## Matching the lattice parameter a of LaAu (Cmcm) to a target value through the pressure

Calculations with WC in SIESTA are used to find the pressure at which LaAu (Cmcm) has a lattice parameter a of 3.944 Å, to within 0.003 Å. Calculations are available for 0, 0.5, 1 and 2 GPa only.

At 0 GPa, the first run yields 3.958 Å.
It is known that pressure usually shortens the lattice parameters. As the current value is too high, 1 GPa is run next and gives 3.931 Å.
Linear estimation from the last two results gives about 0.52 GPa. At 0.5 GPa, the nearest setting available, 3.944 Å is obtained.
This result lies within the tolerance, so no further runs are made.